Search of chlorine-doped crystals for a specified value of substitution energy

From a set of 12 chlorine-doped crystals, a crystal with a substitution energy of 1.180 eV is sought, with a tolerance of 0.200 eV. The substitution energy is computed for one candidate at a time using PBE in the unnamed plane-wave code.

Values of the distance to the site's neighbours from earlier calculations are available for each candidate and are shown in the table below.

```
candidate  crystal structure                                                               defect  mean distance to neighbours (Å)
Mg3AlGaO6                R3m                                           Cl-doped, cell of 44 atoms                            2.215
BaTiO3                  Cmm2  Cl-doped, +2.4% biaxial strain in the (110) plane, cell of 30 atoms                            2.414
TiNbInC                P-6m2                                           Cl-doped, cell of 32 atoms                            2.347
Ga2S3                     Cc                                           Cl-doped, cell of 30 atoms                            2.375
CdHgTeSe                 R3m                                           Cl-doped, cell of 28 atoms                            3.051
NaLaSeO                  R3m                                           Cl-doped, cell of 52 atoms                            2.951
Nb2CN                   Imm2                                           Cl-doped, cell of 32 atoms                            2.400
Zn3SeS2                 P3m1                                           Cl-doped, cell of 48 atoms                            2.582
Ti3O                   P-31c                                           Cl-doped, cell of 48 atoms                            2.305
Ca4P2O                I4/mmm                                           Cl-doped, cell of 35 atoms                            2.537
Mn2NF                   R-3m                                           Cl-doped, cell of 28 atoms                            2.682
Mo6SnS8                  R-3                                           Cl-doped, cell of 30 atoms                            2.464
```

Previous calculations on chlorine-doped crystals show a tendency for the substitution energy to be lower when the distance to the site's neighbours is larger. This tendency informs the choice of the next candidate. For Cl-doped CdHgTeSe, the first crystal considered, the calculation gives 0.028 eV. Since the result falls short of the target, the next candidate should have a smaller distance to the site's neighbours. Cl-doped NaLaSeO, at 2.951 Å, is selected and yields 0.172 eV. From the last two results, a linear estimate indicates a distance to the site's neighbours of approximately 2.251 Å. The next candidate is therefore Cl-doped Mg3AlGaO6 (2.215 Å), with the result 6.998 eV. As the result is too high, a candidate with a larger distance to the site's neighbours is taken next. For Cl-doped Mn2NF (2.682 Å), the calculation gives 1.265 eV. This crystal is therefore the one sought, and the search ends after four runs.